### Volume per atom across crystals that contain barium

There are 15 crystals that contain barium to choose from. We want one whose volume per atom is 21.436 Å³, to within 0.500 Å³. The volume per atom is calculated for each candidate in turn, with GPAW at the revPBE level. The mean atomic mass is already known for every candidate. It is listed below.

| candidate | mean atomic mass (u) |
|---|---|
| BaSrTi2O6 (Fm-3m) | 41.7 |
| BaF2 (fluorite) | 58.4 |
| BaZrO3 (cubic perovskite) | 55.3 |
| BaSi2 (CdI2 type) | 64.5 |
| Ba2LaPO6 (Fm-3m) | 54.1 |
| BaTiO3 (cubic perovskite) | 46.6 |
| BaAlSiH (P3m1) | 48.4 |
| Ba2NaLiPd2H6 (P-3m1) | 43.6 |
| BaCd2As2 (P-3m1) | 102.4 |
| BaLaPbPO6 (F-43m) | 61.0 |
| Ba2TiPbO6 (Fm-3m) | 62.6 |
| BaNbO3 (cubic perovskite) | 55.6 |
| BaHfAl2O6 (P4/mmm) | 46.6 |
| BaSnO3 (cubic perovskite) | 60.8 |
| BaTiO3 (P4mm) | 46.6 |

Earlier results for crystals that contain barium show a trend. Those with a higher mean atomic mass mostly have a larger volume per atom. We use this to guide the choice. The search begins with Ba2NaLiPd2H6, which gives 16.223 Å³. Since the value is too low, we look for a higher mean atomic mass. BaF2 has 58.4 u. It gives 21.347 Å³. The result is close enough to the target. So this crystal is the one we wanted.